This entry determines the biaxial strain in the (010) plane at which the volume per atom of TiGeO4 (Cmmm) reaches 10.02 Å³, within 0.01 Å³, using PBEsol calculations in VASP. Of all possible settings, only -0.5, 0, +0.5 and +1 % are covered by calculations.

Starting at 0 % yields 9.93 Å³. Given that stretching a crystal usually gives it more volume, and that the present result is too low, the search continues with +1 %. The value there is 10.10 Å³. Drawing a straight line through the two latest results puts the target near +0.53 %. At +0.5 %, the nearest setting, the result is 10.01 Å³. The search is complete after three runs, since the result lies within the tolerance.